**Working out the strain along [11-20] under uniaxial stress needed for a given volume per atom in Ti4ZnPbC2 (P-6m2)**

What we set out to find was the strain along [11-20] under uniaxial stress that brought the volume per atom of Ti4ZnPbC2 (P-6m2) to 14.654 Å³ within 0.010 Å³, using MACE-MPA-0 calculations in MACE. Only the settings -3, -2, -1 and 0 % are admissible for the calculations.

We opened with a run at 0 %. It returned 14.782 Å³. Since stretching a crystal usually gives it more volume, and our value was too high, we went to -2 % next. It came out at 14.674 Å³.

Since the last step had not gone far enough, we went on past it to -3 %. That gave 14.621 Å³. We ran out of settings without a match. The neighbouring settings -3 % and -2 % bracketed 14.654 Å³, yet both results missed the tolerance. Of the two, -2 % came closest, at 14.674 Å³. Drawing a straight line between them put the target at roughly -2.4 %.